### Tuning the density of states near the Fermi level of Ti3WSi3Ge (Pm) by biaxial strain in the (001) plane

Target: a density of states near the Fermi level of 0.502 states/eV per atom for Ti3WSi3Ge (Pm), within 0.008 states/eV per atom. Setting: biaxial strain in the (001) plane. Method: PBE in VASP. Calculations are available only at -1.2, 0, +1.2 and +2.4 %.

At 0 %, the result is 0.524 states/eV per atom.
Too high so far. With one run, the way is unclear. We test -1.2 %, which gives 0.486 states/eV per atom.
No setting meets the tolerance. The target of 0.502 states/eV per atom lies between the results for -1.2 % and 0 %, two neighbouring settings. The closer one is -1.2 %, with 0.486 states/eV per atom. A straight line between the two results reaches the target near -0.7 %.